### Control of mean nearest-neighbour distance in ZrTiS4 (P-3m1) by biaxial strain in the (0001) plane

At which biaxial strain in the (0001) plane does the mean nearest-neighbour distance of ZrTiS4 (P-3m1) reach 2.4652 Å, within 0.0020 Å? This is answered by calculations with LDA in CP2K. The admissible settings are -2.4, -1.2, 0, +1.2 and +2.4 %, and no values between them are computed.

The first run, at -1.2 %, gives 2.4515 Å.
The value so far is too low. Since stretching a crystal usually moves its atoms apart, the next setting is 0 %, which gives 2.4600 Å.
The last two results, joined by a straight line, meet the target at about +0.7 %. At +1.2 %, the available setting closest to this, the result is 2.4687 Å.
Neither 0 % nor +1.2 % gives a result within the tolerance, although these neighbouring settings bracket the target of 2.4652 Å. Of the two, +1.2 % is closer, with 2.4687 Å. Interpolating linearly between them gives about +0.7 % for the target.